**Selection among crystals that contain silver by mean nearest-neighbour distance**

Among 17 crystals that contain silver, one with a mean nearest-neighbour distance of 3.087 Å is sought. The tolerance is 0.040 Å. Calculations run one by one with GPAW and PBE.

For each candidate, the mean atomic mass is known in advance:

```
candidate	mean atomic mass (u)
LiAg3Br4 (C2/m)	81.3
Al3Ag (P4/mmm)	47.2
Rb2TiAgF6 (Fm-3m)	44.1
KAgIBr (R3m)	88.4
Sr2Zn5Ag5 (P6mm)	86.8
CsK3Ag2BiSb (Pm)	99.6
AgAu5 (P2/m)	182.1
Ag2IBr (P4/mmm)	105.6
AlGaAg2S4 (I-4)	55.1
MnGaNiAg (P4mm)	72.8
BeAgPt2 (Heusler)	126.8
ScAg2 (I4/mmm)	86.9
Li4InAg3S4 (P-43m)	49.5
KAgBr3 (R3c)	77.3
ZrCu2Ag (Heusler)	81.5
Ti2AlAgO6 (P4/mmm)	32.7
MnAlNiAg (P4mm)	62.1
```

The choice of candidate follows a rule for crystals that contain silver. In earlier results, a higher mean atomic mass mostly came with a larger mean nearest-neighbour distance.

The search starts with Li4InAg3S4. The result is 2.625 Å. A result that is too low calls for a higher mean atomic mass. The candidate CsK3Ag2BiSb has 99.6 u. It yields 3.229 Å. If the last two results are joined by a straight line, the target corresponds to a mean atomic mass of roughly 87.8 u. Among those not yet calculated, KAgIBr (88.4 u) is nearest, and the result is 3.099 Å. This result meets the target of 3.087 Å. The search ends with this crystal.